Target: a Fermi velocity of 2.8 ×10⁵ m/s, within 0.2 ×10⁵ m/s. Candidates: 10 crystals that contain palladium. Each is calculated in turn with PBEsol in VASP.

Below is the volume per atom for each candidate, as found in earlier calculations.

| candidate | structure | volume per atom (Å³) |
|---|---|---|
| PdSn | NiAs type | 19.8 |
| MnCoNiPd | Pmm2 | 12.2 |
| Ni3Pd | Imm2 | 11.6 |
| CuPdSb2 | P-3m1 | 19.6 |
| FeNi2Pd | I4/mmm | 11.8 |
| FeNiPdPt | R3m | 13.1 |
| PdRu3 | Cu3Au type | 13.6 |
| AuPd3 | Pmm2 | 15.2 |
| TiZn2Pd | P4/mmm | 14.4 |
| InNiPdSn | P3m1 | 19.6 |

Earlier results for crystals that contain palladium show that those with a larger volume per atom mostly have a higher Fermi velocity. This guides the choice of candidate.

The search starts with Ni3Pd, which gives 1.9 ×10⁵ m/s. The last result is too low. A larger volume per atom points to FeNiPdPt (13.1 Å³), which gives 3.5 ×10⁵ m/s. A straight line through the last two results puts the target at a volume per atom of about 12.4 Å³. MnCoNiPd comes nearest among those left, at 12.2 Å³, and gives 2.7 ×10⁵ m/s. A match. Search finished after three runs.